### Screening crystals that contain lanthanum by volume per atom: a guide for beginners

Our question is which of 9 crystals that contain lanthanum has a volume per atom of 14.51 Å³, allowing a tolerance of 0.40 Å³. We calculate the volume per atom with r2SCAN+SOC in the unnamed code, one candidate after another. For each candidate the mean atomic mass is known in advance, as the following table shows.

| candidate | structure | mean atomic mass (u) |
|---|---|---|
| LaOs4Sb12 | Im-3 | 139 |
| LaRh2 | cubic Laves | 115 |
| LaAuGe | P6_3mc | 136 |
| LaHfN2 | R-3m | 86 |
| LaRu2 | P6/mmm | 114 |
| La3In | Cu3Au type | 133 |
| LaAgBiSb | P4/nmm | 144 |
| La3ScO | Pm-3m | 96 |
| LaCu2 | P6/mmm | 89 |

Earlier work on crystals that contain lanthanum shows a trend that helps here, since a higher mean atomic mass tends to come with a larger volume per atom. Following this trend, we can pick the next candidate more sensibly.

1. Our first choice is LaAuGe. Its volume per atom turns out to be 23.82 Å³.
2. This is too high, so we next try a crystal with a lower mean atomic mass: La3ScO, whose mean atomic mass is 96 u. It gives 26.95 Å³.
3. The result for La3ScO has moved away from the target, against our rule of thumb, which shows that the mean atomic mass is not all that matters. We continue the search from here. To bring the value down toward the target, we pick a crystal with a lower mean atomic mass, namely LaHfN2 with 86 u. It yields 14.29 Å³.

That is close enough to 14.51 Å³, which makes this crystal the one we wanted. We needed three runs to find it.